This section looks for an electronic permittivity of 6.3 among 9 crystals that contain silver, with a tolerance of 0.1. Calculations use r2SCAN+D3(BJ)-ATM in the unnamed plane-wave code and are done one by one. For each candidate, the band gap from earlier calculations is shown in the table.

| candidate | structure | band gap (eV) |
|---|---|---|
| TaAgO3 | R-3c | 2.298 |
| LiTa2AgO6 | R3 | 2.772 |
| Ag2AsPN4 | I-4 | 1.696 |
| AlAgS2 | I-42d | 2.550 |
| TaCuAg2Te4 | P-42m | 1.317 |
| AgGaS2 | I-42d | 1.607 |
| AlGaAg2S4 | I-4 | 2.083 |
| AgPN2 | I-42d | 2.404 |
| YAgO2 | R-3m | 2.878 |

For crystals that contain silver, a larger band gap mostly goes with a lower electronic permittivity. The choice of candidate follows this.

A first calculation on AlGaAg2S4 gives 5.7.

Too low. Next is Ag2AsPN4, whose band gap is smaller at 1.696 eV. The result is 6.0.

The value is below the target, so we pick a smaller band gap. AgGaS2 has 1.607 eV and gives 6.3.

That is within the tolerance, so this crystal is the one sought. The search took three runs.